The goal is to find the thickness of a film with (10-10) faces at which the mean nearest-neighbour distance for Al2InN3 (P-3m1) comes to 1.9003 Å, within 0.0040 Å. I ran PBE calculations in Quantum ESPRESSO at several settings. Keep in mind that runs are only possible at 5.2, 7.9, 10.5 and 13.1 Å, so the answer has to be one of those settings.

At 13.1 Å, the first calculation comes out at 1.9889 Å. That first value was too high, and because it came from the setting at the edge of the range, there's just one direction left to try. 10.5 Å came next and gave 1.9679 Å. The value moved towards the target without reaching it, so 5.2 Å, further along, is next. It comes out at 1.8999 Å. That's within the tolerance, so the search is done.